## Searching among crystals of space group P1 for a chosen density

Among 11 crystals of space group P1, is there one whose density comes to 3.79 g/cm³, within 0.20 g/cm³? The density of each candidate is worked out in turn, using PBE in the unnamed code.

What we do know beforehand is the mean atomic mass of every candidate, as follows.

| candidate | mean atomic mass (u) |
|---|---|
| BeSe3 | 61.5 |
| ZnO | 40.7 |
| H4C6NClO2 | 11.3 |
| Al3Ga5In2Tl2N12 | 51.5 |
| YAl3N4 | 28.2 |
| ZnPt9Si6 | 124.4 |
| Sc5Al11N16 | 23.3 |
| Ti2Ga3Cu3Si8 | 45.0 |
| CdS | 72.2 |
| Ta3Au2AsO13 | 64.2 |
| BN | 12.4 |

Looking at earlier results for crystals of space group P1, a higher mean atomic mass generally comes with a higher density. This trend, limited to crystals of space group P1, shapes the search. For ZnPt9Si6, the first crystal calculated, the density is 13.39 g/cm³. Too high, so we turn to a lower mean atomic mass, choosing YAl3N4 (28.2 u), which gives 3.85 g/cm³. That settles it: this is the crystal that meets the target of 3.79 g/cm³.